The task: find the strain along [010] under uniaxial stress at which MoPb2O5 (C2/m) has a band gap of 2.93 eV, to within 0.01 eV. Each run is a PBE calculation in Quantum ESPRESSO. The choice is limited to -2, -1, 0 and +1 %, the only settings at which runs can be made.

The first run, at 0 %, gives 3.00 eV. We are too high, and a single run says nothing about the direction. So we also run at -1 %, which gives 2.97 eV. Draw a straight line through the last two results: it hits the target near -2.3 %. The nearest setting we can use is -2 %, and it gives 2.93 eV. This is within the tolerance, so the search stops here.